### Biaxial strain in the (0001) plane as a control parameter for the density of HfTi4Se10 (P-3m1)

The biaxial strain in the (0001) plane at which the density of HfTi4Se10 (P-3m1) reaches 6.13 g/cm³, within 0.01 g/cm³, was determined from PBE+D3(BJ) calculations performed with GPAW 26.7.0. The available settings are restricted to -1.6, -0.8, 0, +0.8 and +1.6 %.

A first run at 0 % gave 6.06 g/cm³. The value obtained so far was too low. Since stretching a crystal usually lowers its density, the search moved to -1.6 %, which gave 6.21 g/cm³. A linear estimate from the previous two runs suggests -0.75 %. Accordingly, -0.8 % was chosen as the nearest available setting, yielding 6.13 g/cm³. The deviation from the target of 6.13 g/cm³ is smaller than the tolerance, and the search was stopped at this point.